The question is at which strain along [001] under uniaxial stress the mean nearest-neighbour distance of SiGe2Sn3N8 (C2/m) comes to 2.0060 Å, within 0.0007 Å. The runs use PET-OMat-S in UPET. Calculations can be done at -1, 0, +1 and +2 % and at no other setting.

The first run, at 0 %, gives 2.0016 Å. The value so far is too low. Since stretching a crystal usually moves its atoms apart, the next setting is +2 %. It gives 2.0115 Å.

A linear estimate from the last two runs gives about +0.9 %. The run is made at +1 %, the nearest setting. Result: 2.0060 Å. The target 2.0060 Å is met within the tolerance. The search ends here.